The question is which of these 10 films that contain gallium has a band gap of 0.7 eV, within 0.1 eV. The band gap is calculated with PBEsol in VASP, one candidate at a time. Earlier calculations already provide the mean nearest-neighbour distance of all candidates:

```
candidate,crystal structure,film,mean nearest-neighbour distance (Å)
Ga2InP3(010),Imm2,17.7 Å,2.372
AlGa4Sb2As3(11-20),R3m,8.3 Å,2.503
MnGaCo2(110),Heusler,6.0 Å,2.385
GaAlAs2(110),Pmn2_1,10.8 Å,2.479
Ga2BiSb(110),–,"9 Å, Sb at the surface",2.684
Al2Ga3AsP4(010),Cm,5.8 Å,2.348
Li2GaPTe(110),P4/mmm,10.1 Å,2.512
Al2GaInP4(010),Cm,9.8 Å,2.364
Ga2AsP(010),Cm,5.9 Å,2.357
Ga2BN3(10-10),–,"8 Å, B at the surface",1.723
```

For films that contain gallium, earlier results link a larger mean nearest-neighbour distance to a smaller band gap in most cases. This is used to pick the next candidate.

1. I started with Ga2BiSb(110) and got a band gap of 0.3 eV.
2. The last result lies below the target. Going to a smaller mean nearest-neighbour distance, the choice is AlGa4Sb2As3(11-20) with 2.503 Å, giving 0.7 eV.

That is within the tolerance, so this crystal is the one being looked for.